**Which of the crystals that contain indium has the band gap I was after**

To find which of 14 crystals that contain indium reaches a band gap of 0.968 eV (within 0.100 eV), I ran TPSS in VASP 6.6.1 on one candidate after another. Before these calculations, the geometries had already been relaxed with PBEsol. I started from the mean atomic mass, which is known for all candidates:

```
candidate    structure  mean atomic mass (u)
Sc5InN6           P2/m                  35.3
Al3InO6             R3                  29.2
AlGa2InSe6          Cm                  75.5
Hf3InN4          Pm-3m                  88.3
Al2GaIn2As5         C2                  72.8
ScInN2           P-4m2                  46.9
In2BiSb         P2_1/m                 140.1
ScAl2InO6           R3                  31.0
AlInO3             R3c                  38.0
ScInN2             R3m                  46.9
In2AsN          P4/mmm                  79.6
GaIn2Sb2As        C2/m                 103.0
AlIn3As4           R3m                  83.9
In3BiAsP          Imm2                 109.9
```

Earlier results for crystals that contain indium suggest that the band gap is mostly smaller when the mean atomic mass is higher. That guided my choice.

1. I began with GaIn2Sb2As. Its band gap comes out at 0.000 eV.
2. To bring the value up, AlGa2InSe6 is chosen for its lower mean atomic mass (75.5 u). Result: 0.552 eV.
3. The value is too low, so ScInN2 (P-4m2) is tried next for its lower mean atomic mass of 46.9 u. It gives 1.251 eV.
4. Since the value is too high, the next choice is Al2GaIn2As5, whose mean atomic mass is higher at 72.8 u. The result is 0.923 eV.

So this is the crystal I was looking for.